### Worked example: the biaxial strain in the (001) plane at which SnPbSeS (Pmm2) reaches a given mean nearest-neighbour distance

The task is to find the biaxial strain in the (001) plane at which SnPbSeS (Pmm2) has a mean nearest-neighbour distance of 2.8789 Å, within 0.0020 Å. Each trial is a PBE calculation in VASP. The settings at which a run can be made are -2.25, -1.5, -0.75 and 0 %, and none besides.

We begin at 0 % and obtain 2.8897 Å. Our value is too high at this stage. Since stretching a crystal usually moves its atoms apart, the next setting to try is -1.5 %, and it gives 2.8645 Å.

The straight line through the last pair of points crosses the target at about -0.64 %, so the next run is at -0.75 %, the nearest setting. It yields 2.8782 Å. This meets the target of 2.8789 Å within the tolerance, and the search ends after three runs.